**Computational search for a given density in crystals of two elements**

The search concerns which of 11 crystals of two elements has a density of 16.629 g/cm³ to within 0.500 g/cm³. Candidates are evaluated one by one using SCAN in VASP. The candidates are listed below together with their known mean atomic masses.

| candidate | structure | mean atomic mass (u) |
|---|---|---|
| MgTe | wurtzite | 76.0 |
| CaS | rock salt | 36.1 |
| YSe | wurtzite | 83.9 |
| NaBr | rock salt | 51.4 |
| NbIr3 | Cu3Au type | 167.4 |
| Pd3Si2 | P-3m1 | 75.1 |
| CaGe2 | I4/mmm | 61.8 |
| TiW4 | R-3m | 156.6 |
| FeRu | WC type | 78.5 |
| SiGe5 | P2_1 | 65.2 |
| TiB2 | P6/mmm | 23.2 |

Earlier results for crystals of two elements show that a higher mean atomic mass mostly goes with a higher density, and this trend is used to guide the choice of candidates.

The search begins with SiGe5, for which a density of 5.300 g/cm³ is calculated. A higher mean atomic mass is sought next because the value is too low, and NbIr3, with a mean atomic mass of 167.4 u, gives 19.421 g/cm³. Taking a straight line through the preceding two results, a mean atomic mass near 147.2 u is predicted. Among the remaining crystals, TiW4 (156.6 u) is nearest and yields 16.868 g/cm³. This crystal is therefore the one sought, and the search was ended after three runs.